The question is at which pressure the band gap of ScAl2InN4 (P3m1) comes to 1.71 eV, within 0.01 eV. It was answered by calculations with PBE using VASP. Only the values 0, 3, 6 and 9 GPa can be sampled in the calculations.

Initially, a value of 1.60 eV was obtained at 0 GPa. Since the first run, at the outermost setting, gave too low a value, only one direction was left open. Accordingly, 6 GPa was examined next, and 1.68 eV was obtained. A straight line through the last two runs reaches the target at about 8.3 GPa. The nearest available setting, 9 GPa, gave 1.71 eV. With this, the target was reached to within the tolerance after three runs in total.